**Pressure as a control on the maximum zone-centre phonon frequency without LO shift of ZrPtGe (half-Heusler)**

Calculations with PBEsol in Quantum ESPRESSO serve to locate the pressure at which ZrPtGe (half-Heusler) reaches a maximum zone-centre phonon frequency without LO shift of 225.51 cm⁻¹, within 0.90 cm⁻¹. Only the settings 0, 2, 4 and 6 GPa were available for the runs.

At 0 GPa, the first run yields 212.98 cm⁻¹. A value below the target came from the very first run, which used an extreme setting. Only the settings on the opposite side are left, and 4 GPa is tried next, giving 222.84 cm⁻¹.

Drawing a straight line through the last two results puts the target at about 5.1 GPa. Of the available settings, 6 GPa is nearest, and it gives 227.46 cm⁻¹. Since the target of 225.51 cm⁻¹ falls between the results for 4 GPa and 6 GPa, and no setting lies between these two, no run can meet the tolerance. Setting 6 GPa gives the closest value, 227.46 cm⁻¹. Interpolating linearly, the target would be reached at about 5.2 GPa.